Among 14 point defects in crystals that contain aluminium, a crystal with a substitution energy of 1.996 eV, within 0.080 eV, is sought. The candidates are calculated individually with BEEF-vdW in VASP.

For each candidate, the change in volume per atom has already been calculated. These values are as follows.

```
candidate  crystal structure                      defect  change in volume (%)
TiAlCu2              Heusler  Zn-doped, cell of 32 atoms                 -0.16
Al2Pt           antifluorite  Hg-doped, cell of 24 atoms                  2.25
AlNi7                  Fm-3m  Zn-doped, cell of 32 atoms                  0.23
AlRh               CsCl type  Co-doped, cell of 32 atoms                 -0.79
Al                       fcc  Sb-doped, cell of 36 atoms                  2.22
MgAl2O4                 Cmcm  Se-doped, cell of 70 atoms                  3.39
Ti3AlC                 Pm-3m  Zr-doped, cell of 40 atoms                  1.21
AlCo2Si2               P-3m1  Ge-doped, cell of 45 atoms                  0.59
NbAlCo2              Heusler  Ni-doped, cell of 32 atoms                  0.23
AlCo               CsCl type  Zn-doped, cell of 32 atoms                  0.16
AlNi               CsCl type  Mg-doped, cell of 32 atoms                  2.45
MnAlCo2              Heusler  Ir-doped, cell of 32 atoms                  1.48
NbAl5Ni2              I4/mmm  Co-doped, cell of 32 atoms                 -0.26
Al3Pt2                 P-3m1  Ga-doped, cell of 45 atoms                  0.18
```

Previous calculations on point defects in crystals that contain aluminium show that a higher substitution energy is mostly found together with a larger change in volume per atom. The next candidate is chosen with this in mind. The first candidate is Ga-doped Al3Pt2, with a substitution energy of 0.702 eV. The value lies below the target. Moving to a larger change in volume per atom, the next choice is Ge-doped AlCo2Si2 (change in volume per atom: 0.59 %), with the result 0.721 eV. The result is too low, so a crystal with a larger change in volume per atom is taken next: Ir-doped MnAlCo2, with a change in volume per atom of 1.48 %. It gives -0.493 eV. For Ir-doped MnAlCo2, the result departs from the target despite the trend, which indicates that factors other than change in volume per atom play a part. The search goes on. Being too low, the last result points to a larger change in volume per atom. Se-doped MgAl2O4, with 3.39 %, is calculated next and gives 7.860 eV. On a linear estimate from the last two results, a change in volume per atom of roughly 2.05 % is required. The nearest remaining candidate is Sb-doped Al, at 2.22 %, which yields 1.144 eV. A linear estimate places the target at a change in volume per atom of about 2.37 %. The closest remaining choice, Mg-doped AlNi with 2.45 %, returns 2.047 eV. This is the crystal that was sought, and the search ends here.